**The strain along [1-100] under uniaxial stress that gives Ti2AlCuO6 (R3) a chosen maximum zone-centre phonon frequency without LO shift**

The task is to find a strain along [1-100] under uniaxial stress for Ti2AlCuO6 (R3). At that strain along [1-100] under uniaxial stress, the maximum zone-centre phonon frequency without LO shift should be 692 cm⁻¹, within 1 cm⁻¹. Calculations with PBE in the unnamed plane-wave code answer this. The settings at which a calculation may be performed are restricted to -3, -2, -1 and 0 %.

The search begins at -2 %. There the value is 700 cm⁻¹.

The value is too high. With one run, the direction is open. A second run at 0 % yields 692 cm⁻¹. This result is within the tolerance. In total the search used two runs.